**Crystals that contain nitrogen screened for a given mean nearest-neighbour distance**

We searched 15 crystals that contain nitrogen for one with a mean nearest-neighbour distance of 1.935 Å, within 0.020 Å, calculating the mean nearest-neighbour distance of each candidate in turn with SevenNet-l3i5 in SevenNet 0.13.0. The following table lists the mean atomic mass, already known for each candidate.

| candidate | mean atomic mass (u) |
|---|---|
| Sc2BiN3 (Immm) | 56.8 |
| Al2Ga3InN6 (Pm) | 38.5 |
| CrW7N8 (P3m1) | 90.7 |
| Hf2Si3PbN8 (Pm) | 54.3 |
| V8N (P4_2/mnm) | 46.8 |
| LaTiNO2 (Pmma) | 46.6 |
| AlGa2BN4 (Pm) | 29.2 |
| NbWCN (P3m1) | 75.7 |
| ZrHf2TiN4 (P4mm) | 69.0 |
| Ga7As5N2 (R3m) | 63.6 |
| Ta2W3C2N3 (Pm) | 97.9 |
| ZrHfCN (R3m) | 73.9 |
| Hf3TiN4 (Pm-3m) | 79.9 |
| Sn3N4 (P31c) | 58.9 |
| SbNO (I2_12_12_1) | 50.6 |

Previous results for crystals that contain nitrogen pointed to a larger mean nearest-neighbour distance in those with a higher mean atomic mass, and this served as the guide for the search.

The first candidate was Hf3TiN4, whose mean nearest-neighbour distance came out at 2.241 Å. That was too high, so a crystal with a lower mean atomic mass came next: LaTiNO2, whose mean atomic mass was 46.6 u. It gave 2.090 Å. The result was above the target, and we moved to a lower mean atomic mass with AlGa2BN4 (29.2 u), which gave 1.757 Å. The last two results, joined by a straight line, suggested a mean atomic mass of about 38.5 u. The next run was therefore for Al2Ga3InN6, at 38.5 u, and gave 1.941 Å. This was the crystal we had been looking for, and the search ended there.